The target is a volume per atom of 32.57 Å³, within 0.70 Å³, among 13 crystals of space group R3m. The volume per atom is obtained for one candidate at a time from PBEsol calculations in VASP. For all candidates, the mean atomic mass is available beforehand. The values are as follows.

```
candidate,mean atomic mass (u)
VPO3,25.98
Ge2SnN4,45.71
Zr2Si3GeN8,32.24
AlIn2As2P5,56.13
MgHgPBr,83.94
Hg3PbS4,117.15
Sc2CuO4,31.06
Al3GaAs3P,50.80
AlSbP2,52.67
LaInTeSe,115.08
AlCuNCl,35.00
Sn2Pb3Se4S,120.70
ZrHf2Ti2N5,61.40
```

Within crystals of space group R3m, earlier results show a larger volume per atom mostly accompanying a higher mean atomic mass, which guides the selection. The first candidate is AlSbP2, whose volume per atom comes out as 25.35 Å³. Since the value is too low, a candidate with a higher mean atomic mass follows, namely MgHgPBr with 83.94 u. The calculation gives 28.20 Å³. This is too low, so a crystal with a higher mean atomic mass is taken next: LaInTeSe, whose mean atomic mass is 115.08 u. It gives 32.71 Å³. This crystal is therefore the one sought, and the search ends.